We want the minimum direct gap of BaZnSeO (Pm) at 0.86 eV, within 0.02 eV. Calculations with PBE in the unnamed code tell us which biaxial strain in the (001) plane achieves this. The answer has to come from a fixed set of settings, because runs are possible only at -3, -1.5, 0, +1.5 and +3 %.

A first calculation at 0 % gives 0.98 eV. Too high. With only one run we lack a direction, so we calculate at +1.5 % and find 1.06 eV. The last step goes the wrong way, so we try -3 %, on the other side. It gives 0.74 eV. If we draw a straight line through the last two results, it hits the target near -1.3 %. At -1.5 %, the nearest setting, we obtain 0.87 eV. This result meets the target within the tolerance, and the search ends.